The question is which of 12 point defects in crystals that contain tellurium reaches a defect formation energy of 1.6 eV within 0.1 eV. Calculations with PBEsol in GPAW address one candidate at a time.

Previously calculated maximum shifts of a host atom of the candidates are as follows.

\begin{tabular}{lrrr}
\hline
candidate & crystal structure & defect & max. shift of a host atom (Å) \\
\hline
Cd4TeSe3 & P-43m & Te-on-Cd antisite, cell of 32 atoms & 0.246 \\
ScTaGe2Te2 & P4mm & Te-on-Ge antisite, cell of 24 atoms & 0.172 \\
AgAuTe4 & P2/c & Te vacancy (4-fold site), cell of 23 atoms & 0.288 \\
CdHgTeS & R3m & Hg vacancy, cell of 27 atoms & 0.316 \\
BiSb3Te3Se3 & – & Se-on-Te antisite (site 3 of 3), sheet, cell of 20 atoms & 0.039 \\
Zn2TeSe & P3m1 & Zn vacancy (next to 1 Se and 3 Te), +3\% biaxial strain in the (0001) plane, cell of 35 atoms & 0.173 \\
Zn4TeSe2S & Pm & Te-on-Se antisite (site 1 of 2), cell of 32 atoms & 0.141 \\
AlInTeC & R3m & In vacancy, cell of 27 atoms & 0.418 \\
ZnCdTeSe & P3m1 & Cd vacancy, cell of 35 atoms & 0.238 \\
Al2TeSe & – & Te-on-Se antisite, sheet, cell of 36 atoms & 0.107 \\
Ga6Te3SeS2 & – & Te-on-S antisite, sheet, cell of 36 atoms & 0.126 \\
CdTe & wurtzite & Te-on-Cd antisite, cell of 36 atoms & 0.298 \\
\hline
\end{tabular}

For point defects in crystals that contain tellurium, earlier results indicate that maximum shifts of a host atom and defect formation energies mostly rise together. Candidates are chosen accordingly.

1. The search begins with the Te vacancy in AgAuTe4, which gives 1.2 eV.
2. The value is too low. The Hg vacancy in CdHgTeS, with a larger maximum shift of a host atom of 0.316 Å, comes next and gives 1.9 eV.
3. By a linear estimate from the last two results, the target lies at about 0.304 Å in maximum shift of a host atom. Next is the Te-on-Cd antisite in CdTe (0.298 Å): 1.5 eV.

This crystal matches the target of 1.6 eV. The search ends after three runs.